Pressure required for a given density in Si4SnC5 (I-4m2)

The pressure giving a density of 4.56 g/cm³ ± 0.01 g/cm³ for Si4SnC5 (I-4m2) is sought. Runs are made with PBEsol in the unnamed plane-wave code. Only the settings 0, 5, 10 and 15 GPa are available for calculation.

A first run at 0 GPa gives 4.27 g/cm³. Because pressure raises the density, and the value obtained so far is too low, the search was moved to 10 GPa. This run gave 4.47 g/cm³. The last two runs, joined by a straight line, put the target near 14.5 GPa. At 15 GPa, the nearest available setting, 4.56 g/cm³ is obtained. This meets the target of 4.56 g/cm³ within the tolerance. No further runs were made.